Calculations with HSE06 in the unnamed code are used to find the strain along [110] under uniaxial stress at which WO3 (P4/ncc) has a maximum zone-centre phonon frequency without LO shift of 1112.1 cm⁻¹, within 0.6 cm⁻¹. Runs are possible only at the following settings: -3, -1.5, 0, +1.5 and +3 %.

The search is started at 0 %, where 1109.8 cm⁻¹ is obtained. The value falls short of the target. Since the direction is not known from a single run, a second run is made at +1.5 %, giving 1104.1 cm⁻¹. The change moved away from the target. The next run is therefore made on the other side, at −3 %, giving 1113.5 cm⁻¹. Since the target falls between the values at −3 % and 0 %, the next run is made at −1.5 %, between them. It gives 1110.3 cm⁻¹. Between the adjacent settings −3 % and −1.5 % the result passes 1112.1 cm⁻¹, but neither run is within the tolerance. The search therefore ends with no setting found. 1113.5 cm⁻¹, for −3 %, is the closest value, and a straight line between the two results reaches 1112.1 cm⁻¹ at about −2.3 %.